To find the pressure that brings the density of NiS2 (Pnnm) to 5.05 g/cm³ within 0.02 g/cm³, a series of PBEsol calculations was run in the unnamed plane-wave code. Calculations are, however, available only at -2, -1, 0, 0.3, 0.7, 1.5, 3, 5, 7.5 and 10 GPa, so the answer must be drawn from these settings alone.

At 0 GPa, the calculation yields 4.72 g/cm³.

It is known that pressure raises the density. As the result obtained so far is too low, the search moves accordingly to 0.7 GPa, where the value is 4.75 g/cm³.

A straight line through the last two runs reaches the target at about 7.70 GPa. The nearest available setting is 7.5 GPa, which gives 4.98 g/cm³.

A linear estimate from the last two points places the target near 9.57 GPa, so the next run is at 10 GPa, the closest setting available. It gives 5.05 g/cm³.

The result lies within the tolerance, so no further runs are needed.